Tuning the volume per atom of TlCuSe2 (I-42d) by changing the biaxial strain in the (001) plane

For TlCuSe2 (I-42d), we looked for the biaxial strain in the (001) plane at which the volume per atom was 25.27 Å³, give or take 0.03 Å³. We ran PBEsol in Quantum ESPRESSO at one setting after another. We restricted ourselves to -0.75, 0, +0.75 and +1.5 %, because no calculations could be carried out at any other setting.

The first run, at 0 %, gave 25.05 Å³. We were too low at this stage. Since stretching a crystal usually gives it more volume, we moved to +1.5 %, on the side that should correct this. That run gave 25.32 Å³.

Since the target fell between the values at 0 % and +1.5 %, the next run was at +0.75 %, in between. The result was 25.19 Å³. The search ended without a setting that worked. The target of 25.27 Å³ lay between the results for +0.75 % and +1.5 %, which were neighbours among the available settings, but neither result was within the tolerance. The closer one was +1.5 %, with 25.32 Å³. A straight line between the two results reached the target at about +1.21 %.